Among 11 crystals of space group P-3m1, which one has a formation energy of −2.724 eV/atom, within 0.100 eV/atom? I find out with PBE calculations in GPAW 26.7.0, one crystal at a time. Earlier calculations give the mean nearest-neighbour distance for each candidate, as listed here.

```json
[
  {"candidate": "Mg2HgSe3", "mean nearest-neighbour distance (Å)": 2.7899},
  {"candidate": "Ba2MgF6", "mean nearest-neighbour distance (Å)": 2.3691},
  {"candidate": "K3Bi2PS6", "mean nearest-neighbour distance (Å)": 2.8741},
  {"candidate": "BaSr2HfTi2O9", "mean nearest-neighbour distance (Å)": 2.1580},
  {"candidate": "VMoN2", "mean nearest-neighbour distance (Å)": 2.1101},
  {"candidate": "Ba3SrNb2O9", "mean nearest-neighbour distance (Å)": 2.1783},
  {"candidate": "Sr2ZrSnS6", "mean nearest-neighbour distance (Å)": 2.6725},
  {"candidate": "Zr2P2S", "mean nearest-neighbour distance (Å)": 2.6256},
  {"candidate": "Rb2SnF6", "mean nearest-neighbour distance (Å)": 2.2267},
  {"candidate": "CaMg2Sb2", "mean nearest-neighbour distance (Å)": 2.9449},
  {"candidate": "AuSn2Sb", "mean nearest-neighbour distance (Å)": 2.9576}
]
```

I choose the candidates using a trend from earlier results: among crystals of space group P-3m1, the formation energy is mostly higher where the mean nearest-neighbour distance is larger. Starting with Mg2HgSe3, I find −0.805 eV/atom. Too high. The next candidate should have a smaller mean nearest-neighbour distance, so I pick Ba3SrNb2O9 (2.1783 Å), which gives −2.896 eV/atom. I draw a straight line through the last two points and read off a mean nearest-neighbour distance of about 2.2286 Å. Among those left, Rb2SnF6 (2.2267 Å) is nearest, and I get −2.748 eV/atom. It matches the target of −2.724 eV/atom within the tolerance, so this is the crystal I was looking for.